# The pressure at which In3SbAsN (P3m1) attains a prescribed lattice parameter a

The pressure is varied until the lattice parameter a of In3SbAsN (P3m1) lies within 0.002 Å of 4.155 Å. The lattice parameter a is obtained with SevenNet-l3i5 in SevenNet. Only the settings 0, 0.5, 1 and 1.5 GPa are available for calculation.

Starting at 0.5 GPa, the result is 4.172 Å. The search has so far given a value that is too high. We used the fact that pressure usually shortens the lattice parameters to choose the next setting. That setting is 1.5 GPa. The result is 4.142 Å.

A straight line through the last two runs reaches the target at about 1.07 GPa. The nearest available setting is 1 GPa, which gives 4.156 Å. This result matches the target of 4.155 Å within the tolerance. The search ends here, after three runs.